Screening films that contain potassium by band gap

We searched 12 films that contain potassium for a band gap of 1.9 eV within 0.2 eV, running r2SCAN in the unnamed code on one candidate at a time.

The mean nearest-neighbour distance of each candidate was known from earlier calculations:

| candidate | crystal structure | film | mean nearest-neighbour distance (Å) |
|---|---|---|---|
| KAgSb2S4(100) | C2 | 6.8 Å | 2.533 |
| KYS2(11-20) | R-3m | 6.1 Å | 2.776 |
| KHg2(100) | Imma | 5.1 Å | 3.229 |
| KAlBrF3(100) | – | 7 Å, Br at the surface | 1.967 |
| KLaTi2O6(100) | I-42m | 5.5 Å | 1.972 |
| KClO3(11-20) | R3m | 14.3 Å | 1.755 |
| KHgAs(11-20) | P6_3/mmc | 4.5 Å | 2.749 |
| KYF4(11-20) | – | 8 Å, K at the surface | 2.252 |
| KLaHf2O6(100) | I-42m | 8.5 Å | 2.121 |
| K4HfCS6(010) | Imm2 | 17.0 Å | 2.377 |
| KNa2AsO4(100) | I-42m | 8.6 Å | 1.953 |
| KCSN(010) | Pbcm | 9.9 Å | 1.706 |

In earlier results for films that contain potassium, the band gap was mostly smaller when the mean nearest-neighbour distance was larger. The candidates were chosen with this in mind.

For the first candidate, KLaTi2O6(100), the band gap came out as 3.5 eV.

To bring the value down, we picked K4HfCS6(010), with a larger mean nearest-neighbour distance of 2.377 Å, and obtained 1.9 eV.

This was the crystal being looked for, and the search ended there.